Searching among crystals that contain indium for a crystal with a chosen mean nearest-neighbour distance

Which of 11 crystals that contain indium has a mean nearest-neighbour distance of 2.49 Å, to within 0.03 Å? The mean nearest-neighbour distance is calculated for one candidate after another with PET-OMAD-S in UPET.

The table gives the known mean atomic mass of every candidate.

```
candidate   structure  mean atomic mass (u)
InTlTeSe         Ima2                131.44
Sc3InN4          Cmmm                 38.21
ZnIn2SnN4          Pm                 58.72
Sc6AlInN8        Pmm2                 32.72
Ga3In2As5        Imm2                 81.34
In2Ag3BiO6       C2/m                 71.52
GaInBi2          P3m1                150.63
Al5InN6          C2/m                 27.81
In3Sb2As         Imm2                110.48
Al3InN4          Pmmm                 31.47
In4Sb2AsP         R3m                101.09
```

Earlier results for crystals that contain indium show that those with a higher mean atomic mass mostly have a larger mean nearest-neighbour distance. This guides the choice among the candidates.

The first candidate is In2Ag3BiO6, with a mean nearest-neighbour distance of 2.11 Å.

Since the result is too low, InTlTeSe is chosen next for its higher mean atomic mass of 131.44 u, and it gives 2.88 Å.

From the last two results, a straight line points to a mean atomic mass of about 101.09 u. Closest to that is In4Sb2AsP, with 101.09 u, which gives 2.66 Å.

Joining the last two results by a straight line gives a mean atomic mass of about 77.64 u. Ga3In2As5, with 81.34 u, is nearest among those left and yields 2.49 Å.

Here the result is within the tolerance around the target 2.49 Å, so this is the crystal sought.